Which of 15 sheets that contain tellurium has an interlayer binding energy of 0.2976 J/m², within 0.0050 J/m²? To answer this, the candidates are calculated one at a time with r2SCAN+D3(BJ) in VASP.

The table below lists the layer spacing of each candidate. These values come from earlier calculations.

\begin{tabular}{lrr}
\hline
candidate & form & layer spacing (Å) \\
\hline
ZnSnTe2 & turned 180°, Te over a hollow & 8.32 \\
Bi2Te2Se & turned 180°, Te over Se & 11.25 \\
HfTeSe & parallel, Se over Hf & 6.67 \\
ScSbTe3 & parallel, Te over Sb & 10.43 \\
BiSbTe2Se & turned 180°, Te over Sb & 10.32 \\
BiSbTe2S & parallel, Te over Sb & 10.26 \\
Ga2TeSe & turned 180°, Se over Ga & 8.28 \\
Ti2PTe2 & parallel, Te over Te & 10.26 \\
SnTeS & parallel, Te over Te & 6.35 \\
HgPbTe2 & parallel, Te over Hg & 8.57 \\
GaInTe2 & turned 180°, Te over In & 8.77 \\
Bi2TeSe2 & turned 180°, Se over Se & 11.01 \\
Bi2Te2S & turned 180°, Te over Te & 11.08 \\
Sb2TeSe2 & turned 180°, Se over Se & 10.82 \\
BiSbTeSe2 & parallel, Se over Se & 10.89 \\
\hline
\end{tabular}

For sheets that contain tellurium, a larger layer spacing mostly goes with a lower interlayer binding energy. The search uses this as a guide.

BiSbTe2Se is the first candidate. Its interlayer binding energy is 0.3073 J/m². The value is too high. So the search moves to a larger layer spacing. The next candidate is ScSbTe3 (10.43 Å), which gives 0.2955 J/m². The value is close enough to 0.2976 J/m². This crystal is therefore the answer.